Using PBE in SIESTA, we search for the biaxial strain in the (010) plane at which the mean nearest-neighbour distance of MnCoNiPd (Pmm2) equals 2.498 Å, give or take 0.001 Å. Calculations are available only at -1, 0, +1 and +2 %, so the answer has to be one of these settings.

At +2 %, the starting point, the result is 2.515 Å.

At present the result is too high. We know that stretching a crystal usually moves its atoms apart, and this points towards 0 %. That setting gives 2.498 Å. That is close enough to 2.498 Å, and the search stops after two runs.